**Finding the right biaxial strain in the (001) plane for the mean nearest-neighbour distance of Zn2Hg2Te3Se (Pm)**

Our aim was to tune the biaxial strain in the (001) plane until the mean nearest-neighbour distance of Zn2Hg2Te3Se (Pm) came within 0.0020 Å of 2.6644 Å. All runs were done in VASP 6.6.1 with PBE. The calculations could be done at -2, -1, 0, +1 and +2 % only.

At 0 %, the result is 2.6679 Å. So far the value is too high. We know that stretching a crystal usually moves its atoms apart, so the next step was -2 %, which gave 2.6472 Å. Since the results at -2 % and 0 % are on either side of the target, the next run is at -1 %, in between. It gives 2.6582 Å. Neither -1 % nor 0 % gets within the tolerance of the target, even though 2.6644 Å lies between their results and no setting lies between them. The best we have is 0 % at 2.6679 Å. Interpolating linearly gives an estimate of about -0.4 %.